Which of 13 crystals of space group I4_1/a has a density of 5.1 g/cm³, within 0.2 g/cm³? We answer this by calculating the density with SevenNet-0 in SevenNet 0.13.0, one candidate after the other. For every candidate, the mean atomic mass is known beforehand and given below.

```json
[
  {"candidate": "KIO4", "mean atomic mass (u)": 38.3},
  {"candidate": "ZrHfO4", "mean atomic mass (u)": 55.6},
  {"candidate": "HfNbO4", "mean atomic mass (u)": 55.9},
  {"candidate": "HfGeSe4", "mean atomic mass (u)": 94.5},
  {"candidate": "CaMoO4", "mean atomic mass (u)": 33.3},
  {"candidate": "BiAsO4", "mean atomic mass (u)": 58.0},
  {"candidate": "Li4HN", "mean atomic mass (u)": 7.1},
  {"candidate": "RbReO4", "mean atomic mass (u)": 55.9},
  {"candidate": "TiNbO4", "mean atomic mass (u)": 34.1},
  {"candidate": "ZrSiO4", "mean atomic mass (u)": 30.6},
  {"candidate": "Mn2CdO4", "mean atomic mass (u)": 40.9},
  {"candidate": "NaIO4", "mean atomic mass (u)": 35.6},
  {"candidate": "ZrGeO4", "mean atomic mass (u)": 38.0}
]
```

To choose the next candidate, the workflow relies on earlier results for crystals of space group I4_1/a: in these, a higher mean atomic mass mostly comes with a higher density.

Our first calculation, for HfNbO4, gives a density of 8.2 g/cm³. The target lies below this result, so the search continues with ZrSiO4, which has a lower mean atomic mass of 30.6 u. It yields 5.0 g/cm³. Its result is within the tolerance, so the search stops here with this crystal as the answer.